Search over uniaxial strain along z for a chosen pressure of Hf (hcp)

The task is to find the uniaxial strain along z at which the pressure of Hf (hcp) reaches 3.0 GPa, within 0.3 GPa. Calculations with PBE in the unnamed plane-wave code answer this. Calculations are available only at -3, -2.5, -1.5, -1, -0.5, +0.5, +1, +1.5, +2.5 and +3 %.

The starting point is +1 %. There the value is −1.1 GPa. A result that is too low calls for a change of setting. The change is chosen because stretching a crystal lowers the pressure in it. −2.5 % is taken next. It yields 2.9 GPa. The target of 3.0 GPa is reached within the tolerance. The search ends after two runs.